# Finding the share of Cd replaced by Mg at which ZnCdO2 (P3m1) reaches a target band gap

The aim is the share of Cd replaced by Mg at which ZnCdO2 (P3m1) has a band gap of 1.13 eV, to within 0.08 eV. Calculations use PBEsol in VASP. The available settings are 0, 33.3, 66.7 and 100 %. No other setting can be run.

Starting at 100 %, the result is 1.69 eV. The opening run, at the extreme setting, gave a value above the target. That leaves settings on a single side, and 66.7 % came next, with a result of 1.18 eV. That result is within the tolerance, and the search stops after two runs.